To find which of 16 crystals that contain gallium came to a minimum direct gap of 0.602 eV, within 0.100 eV, candidates were calculated singly in CP2K with rev-vdW-DF2. Before these calculations, all structures had been relaxed with r2SCAN.

For all candidates, the mean atomic mass was known beforehand:

| candidate | structure | mean atomic mass (u) |
|---|---|---|
| Sc2GaN3 | P-3m1 | 33.6 |
| Ga4Cl7 | R-3m | 47.9 |
| Ga7As6P | R3m | 69.2 |
| AlGaS3 | C2/m | 38.6 |
| Al2GaAsP2 | Imm2 | 43.4 |
| Ga3Ru | P4_2/mnm | 77.6 |
| Ga3Os | P4_2/mnm | 99.8 |
| YGaN2 | C2/m | 46.7 |
| Ga5InN6 | Cm | 45.6 |
| GaIn2AsP2 | Imm2 | 72.7 |
| Ga2In2AsP3 | Pmm2 | 67.1 |
| GaAlN2 | Cm | 31.2 |
| GaInS3 | C2/m | 56.1 |
| Al4GaSb5 | Imm2 | 78.6 |
| SrCaTaGaO6 | I-4 | 47.4 |
| AlGaSe3 | C2/m | 66.7 |

The search was guided by a trend seen earlier for crystals that contain gallium: where the mean atomic mass was higher, the minimum direct gap was mostly smaller.

The calculation for Ga2In2AsP3, the starting candidate, gave 0.425 eV.

The value lay below the target, so AlGaSe3, with a lower mean atomic mass (66.7 u), followed. It gave 0.229 eV.

Contrary to the rule of thumb, AlGaSe3 gave a value further from the target. The mean atomic mass alone did not decide the outcome. Since the value fell short of the target, the next candidate was GaInS3, with a lower mean atomic mass of 56.1 u. Its result was 0.622 eV.

As this crystal met the target of 0.602 eV, it was taken as the result of the search.